Screening crystals that contain bismuth for a given band gap

This brief looks among 14 crystals that contain bismuth for one with a band gap of 3.255 eV, with a tolerance of 0.100 eV. Runs use r2SCAN+D3(BJ)-ATM in the unnamed code, one candidate at a time. The table below lists the formation energy of every candidate, taken from earlier calculations.

| candidate | structure | formation energy (eV/atom) |
|---|---|---|
| Ba2TaBiO6 | R-3 | -2.81 |
| LaAl2BiO6 | R32 | -2.97 |
| NbBiC2 | P6_3mc | 0.66 |
| MgGeBi2 | I-42d | 0.06 |
| Bi3Te2Se | P-3m1 | -0.25 |
| GeBiTe3 | P-31m | -0.19 |
| TaBiBr8 | P2/m | -1.07 |
| Bi3Te2O | P-3m1 | -0.31 |
| In3BiTe5Se | Cm | -0.32 |
| Ba2TaBiO6 | C2/m | -2.81 |
| ThBi | CsCl type | -0.66 |
| Bi4S3O3 | C2 | -0.80 |
| Cd2Bi2BrClO4 | Pm | -1.38 |
| Bi4Se3O3 | C2 | -0.72 |

Guide for the choice: in earlier results for crystals that contain bismuth, crystals with a higher formation energy have mostly had a smaller band gap.

1. First, Ba2TaBiO6 (C2/m): 2.818 eV.
2. Since the value falls short, I move to a lower formation energy and choose LaAl2BiO6 (-2.97 eV/atom). The result is 3.244 eV.

This crystal meets the target, which ends the search after two runs.